# Search over pressure for a chosen lattice parameter a in AuSbO2 (R-3m)

The lattice parameter a of AuSbO2 (R-3m) is to be brought to 3.435 Å, within 0.009 Å, by adjusting the pressure. Each setting is calculated with MACE-MPA-0 using MACE 0.3.16. Calculations are available only at the following settings: 0, 2.5, 5 and 10 GPa.

A first calculation at 0 GPa gives 3.612 Å. Because pressure usually shortens the lattice parameters, a value that is too high points the search towards 5 GPa, where the result is 3.508 Å.

Drawing a straight line through the last two results gives about 8.5 GPa for the target. The run is made at 10 GPa, the nearest available setting, and yields 3.436 Å. That is close enough to 3.435 Å, and no further runs are made. In total three runs were needed.